Which of 12 crystals that contain gallium has a shear modulus of 32.03 GPa, within 2.00 GPa? We calculate the shear modulus for one candidate at a time with PBEsol in the unnamed plane-wave code. The table below summarizes what earlier calculations give for the formation energy of each candidate.

| candidate | formation energy (eV/atom) |
|---|---|
| AlGa4Sb5 (I-4m2) | −0.117 |
| AlGaInSb3 (Cm) | −0.099 |
| AlGaInP3 (C222_1) | −0.382 |
| ScAl3Ga2N6 (C2/m) | −1.033 |
| Al3GaSbAs2P (Cm) | −0.330 |
| Ga6Sb3As2P (P3m1) | −0.185 |
| LiGaS2 (I-42d) | −1.052 |
| Al10GaInAs12 (Amm2) | −0.401 |
| RbGaSbH (P3m1) | −0.324 |
| GaIn5P6 (P31m) | −0.231 |
| AlGa3Bi2As2 (Cm) | −0.085 |
| GaFeO3 (R32) | −1.492 |

Earlier work on crystals that contain gallium suggests a helpful rule for them: where the formation energy is higher, the shear modulus is mostly lower. This guides the choice.

The first candidate is GaIn5P6, with a shear modulus of 34.32 GPa. The last result is too high, which points to a crystal with a higher formation energy. For AlGa4Sb5, with −0.117 eV/atom, we get 30.91 GPa. It therefore matches the target of 32.03 GPa, and the search is complete.